At which biaxial strain in the (11-20) plane does the minimum optical phonon frequency of MgZnO2 (P3m1) reach 131 cm⁻¹, within 1 cm⁻¹? This is answered with rigid-ion Morse calculations in LAMMPS. The accessible settings are limited to 0, +1, +2 and +3 %, and no intermediate values can be run.

Starting at 0 %, the result is 136 cm⁻¹. With the first run at the end of the available range and its result too high, all remaining candidates lie on one side. +1 % is tried next and gives 130 cm⁻¹. This meets the target of 131 cm⁻¹ within the tolerance, and no further runs are needed after two runs. For exactly 131 cm⁻¹, interpolation between runs gives about +0.83 %.